The aim is a crystal with an electron affinity of 4.778 eV, within 0.080 eV, chosen from 12 films with (10-10) faces. Candidates are calculated one by one with PBE in SIESTA. For the structures I relied on a prior relaxation with PBEsol, a separate method from the one behind these numbers. The table below lists the band gap of every candidate, taken from earlier calculations.

| candidate | crystal structure | film | band gap (eV) |
|---|---|---|---|
| BaP2C(10-10) | R-3m | 7.5 Å | 1.114 |
| Al2BN3(10-10) | – | 8 Å, B at the surface | 3.352 |
| Li2HfF6(10-10) | P-31m | 8.6 Å | 7.697 |
| ScInN2(10-10) | R-3m | 3.8 Å | 0.546 |
| AlN(10-10) | – | 8 Å, Al at the surface | 2.657 |
| GaAs(10-10) | wurtzite | 6.9 Å | 1.222 |
| SiC(10-10) | wurtzite | 13.3 Å, H-capped | 2.616 |
| Sc2InN3(10-10) | P-3m1 | 11.2 Å | 0.381 |
| TaSiC2(10-10) | P6_3mc | 5.5 Å | 0.187 |
| ScAlN2(10-10) | R-3m | 5.3 Å | 0.472 |
| Al6SbAs5(10-10) | P31m | 6.1 Å | 0.774 |
| Sc2GaN3(10-10) | P-3m1 | 8.1 Å | 0.798 |

Among films with (10-10) faces, a larger band gap has mostly gone with a smaller electron affinity in earlier results, so I let that steer the search.

Starting with Al2BN3(10-10), I get 3.094 eV.

Too low, then. I move to Sc2InN3(10-10), whose band gap is smaller at 0.381 eV, and get 3.042 eV.

The result for Sc2InN3(10-10) moved away from the target, against the rule of thumb, so the band gap is not all that matters. I carry on with the search. Since the value lies below the target, I choose a crystal with a smaller band gap. This is TaSiC2(10-10) (0.187 eV), which gives 4.801 eV.

That meets the target 4.778 eV within the tolerance, so the search ends with this crystal.